For HfC (rock salt) I look for the thickness of a film with (001) faces that brings the surface energy to 1.997 J/m² within 0.007 J/m². The runs are PBEsol calculations done in VASP. For this question I am restricted to runs at 4.6, 9.2, 13.8 and 18.4 Å.

Beginning with 18.4 Å, I get 1.951 J/m². The first run used a setting at one end of the available range, and its result was too low. Only the settings on one side of it are left, so I run 9.2 Å next. It gives 1.994 J/m². This result lies close enough to 1.997 J/m², and the search ends after two runs.